# Refractive index of crystals of space group R-3m and selection of a candidate

The aim is to identify which of 13 crystals of space group R-3m has a refractive index of 2.16, within 0.06. The refractive index is calculated for one candidate at a time with PBE in the unnamed plane-wave code.

The band gap of each candidate is known from earlier calculations and is listed below.

```
candidate  band gap (eV)
Sc4InN5             0.50
NaBiS2              1.45
Y3In2N5             1.49
AgBiO2              0.94
AlAgO2              0.79
SrPbCl4             4.15
AgHF2               1.70
B6Sb                2.00
LiAgF2              1.86
LiBiS2              1.41
Si3Ge3N8            1.66
B6As                2.65
NaHF2               6.81
```

The choice of candidates is guided by earlier results for crystals of space group R-3m, in which a larger band gap mostly goes with a lower refractive index.

A first calculation for B6Sb gave a refractive index of 2.91. Since the value was above the target, SrPbCl4 was tried next, with a larger band gap of 4.15 eV. The result was 1.92. To bring the value up, the next pick had a smaller band gap. It was B6As, whose band gap was 2.65 eV, and the result was 2.77. The range from 2.65 eV to 4.15 eV is indicated for the band gap of the wanted crystal by the results so far and by the rule used to guide the search. No untried candidate is found in that range, so the search is closed without a result. The closest value obtained was that of SrPbCl4, 1.92.